This search goes through 8 crystals that contain magnesium, calculating the band gap of each in turn with PBE in FLEUR, until one reaches 2.352 eV within 0.200 eV. Prior to these calculations, PBEsol was used to relax the structures. For guidance, the known mean atomic mass of each candidate appears in the following table.

| candidate | structure | mean atomic mass (u) |
|---|---|---|
| MgGeO3 | R-3 | 29.0 |
| Mg3TeO6 | R-3 | 29.7 |
| Mg3TeSe2 | P3m1 | 59.7 |
| LiMgSn | half-Heusler | 50.0 |
| MgZn2Pd | Heusler | 65.4 |
| Mg5Zn3O8 | I4/mmm | 27.9 |
| MgF2 | fluorite | 20.8 |
| YMg2 | P6/mmm | 45.8 |

For crystals that contain magnesium, a higher mean atomic mass has mostly gone with a smaller band gap in earlier results. The choice is guided by that.

First up: YMg2, with a band gap of 0.000 eV. Below target, so the search moves to a lower mean atomic mass: Mg5Zn3O8 at 27.9 u gives 2.076 eV. Too low. Turning to a lower mean atomic mass, the next candidate is MgF2 (20.8 u), which gives 6.475 eV. Between 20.8 u and 27.9 u is where the mean atomic mass of the wanted crystal should lie, judging by the results so far and the rule used for the search. No untried candidate lies in that range, so the search ends without a result. The closest value, 2.076 eV, belongs to Mg5Zn3O8.